**Screening crystals that contain gallium for a given band gap**

This section looks for a crystal among 12 crystals that contain gallium whose band gap is 2.0 eV, give or take 0.1 eV. Candidates are calculated one by one with r2SCAN+D4 in the unnamed plane-wave code. The crystal structures had been relaxed beforehand with r2SCAN.

The candidates and their known mean atomic mass are as follows.

| candidate | structure | mean atomic mass (u) |
|---|---|---|
| Ga2S3 | Cc | 47.1 |
| Ga2In3As3P2 | R3m | 77.1 |
| ZnGaCuSe3 | Cm | 72.6 |
| Ga5As4P | Cm | 67.9 |
| AlGaCdSe4 | I-4 | 75.0 |
| AlGaAg2S4 | I-4 | 55.1 |
| GaInSe3 | C2/m | 84.3 |
| GaInO3 | C2/m | 46.5 |
| AlGaAu2S4 | I-4 | 77.4 |
| Ga6In2As5N3 | Pm | 66.5 |
| Ga2Te5 | I4/m | 111.1 |
| GaInBiAs | R3m | 117.1 |

Among crystals that contain gallium, earlier results indicate that the mean atomic mass and the band gap tend to move in opposite directions. This is used to guide the choice.

We begin with GaInO3, whose band gap comes out as 2.2 eV.

Since the result is above the target, the next candidate should have a higher mean atomic mass. We pick Ga2S3 (47.1 u), which gives 2.3 eV.

Here the trend fails: Ga2S3 lands further from the target, so factors other than the mean atomic mass must play a part. The search goes on. Since the result is above the target, the next candidate should have a higher mean atomic mass. We pick AlGaAg2S4 (55.1 u), which gives 2.0 eV.

That makes it the crystal the search was after, and it ends after three runs.